Which share of C replaced by Ge gives SiC (zinc blende) a volume per atom of 19.6 Å³, within 0.6 Å³? Runs with PBEsol in GPAW settle it. Calculations can be done at 0, 37.5, 50, 87.5 and 100 % and at no other setting.

The first run, at 37.5 %, gives 13.8 Å³.

Too low. One point gives no direction, so the next run is at 87.5 %, with 19.8 Å³.

Close enough to the target. Search finished after two runs.